## The strain along [001] under uniaxial stress at which GeB12C2 (Cm) attains a prescribed minimum direct gap

The aim is to find the strain along [001] under uniaxial stress at which the minimum direct gap of GeB12C2 (Cm) reaches 2.01 eV within 0.03 eV. Each run uses PBEsol in GPAW 26.7.0. Only the settings -2.4, -1.2, 0, +1.2 and +2.4 % are available for calculation.

A first calculation at 0 % gives 2.25 eV. Too high a value results. A second run at -2.4 % is made to find the direction and gives 2.63 eV. A linear estimate gives about +1.5 %. The nearest setting that can be used is +1.2 %. It gives 2.07 eV. The last step went the right way but not far enough. The next run, further on at +2.4 %, gives 1.91 eV. Between +1.2 % and +2.4 % there is no further setting to try. The results for these two settings enclose the target of 2.01 eV. Neither is close enough to it. The best available choice is +1.2 %, which gives 2.07 eV. A linear estimate puts the target at about +1.7 %.